This search covers 10 crystals that contain gallium. The target is a bulk modulus of 176 GPa, within 5 GPa, calculated with PBEsol in the unnamed code for one candidate at a time.

The volume per atom of every candidate is known from previous calculations and is tabulated as follows.

| candidate | structure | volume per atom (Å³) |
|---|---|---|
| Ga4PN3 | P-43m | 13.3 |
| GaInSe3 | P6_3/mmc | 24.6 |
| Al2Ga2InN5 | Imm2 | 11.7 |
| Be2GaCuS4 | I-42m | 16.1 |
| Sc5GaN6 | P-62m | 12.8 |
| Zn3Ga3Sb2AsS3 | Cm | 23.0 |
| AlGaO3 | R-3c | 9.2 |
| Sc4GaPt3 | R-3m | 17.6 |
| AlGaInAs3 | P3m1 | 24.5 |
| Al2Ga3InAs6 | C222 | 23.6 |

The choice is guided by earlier results for crystals that contain gallium: in these, a larger volume per atom mostly accompanies a lower bulk modulus.

First, AlGaInAs3 is calculated, giving 65 GPa.

As the value is below the target, Sc5GaN6 is tried next, having a smaller volume per atom (12.8 Å³). It yields 173 GPa.

This lies within the tolerance of the target, and the crystal is the one looked for. The search ends after two runs.